The target is a volume per atom of 12.13 Å³ for AlNi (CsCl type), within 0.03 Å³. We calculate with PBE in CP2K to locate the biaxial strain in the (110) plane that gives it. Runs are available at -1.6, -0.8, 0, +0.8 and +1.6 % and at no other setting.

Our first run uses +0.8 % and returns 12.25 Å³.

The value so far is too high. Since stretching a crystal usually gives it more volume, the search moves to 0 %, which gives 12.12 Å³.

This falls inside the tolerance, and no further run is needed.